**Tuning the density of GaIn3P4 (P-43m) by share of P replaced by Sb**

For GaIn3P4 (P-43m) I looked for the share of P replaced by Sb that gives a density of 5.320 g/cm³, accepting a deviation of up to 0.050 g/cm³. The calculations were done with PBEsol in the unnamed plane-wave code. Only the following settings can be run: 0, 25, 50, 75 and 100 %.

The first run, at 25 %, gives 5.008 g/cm³. That is too low, and one run does not tell me which direction to go, so I tried 0 % next. It gives 4.657 g/cm³. From the last two runs, a linear estimate points to about 47 %, so I chose 50 % as the nearest available setting. It gives 5.286 g/cm³. This is close enough to the target of 5.320 g/cm³, and the search ends after three runs.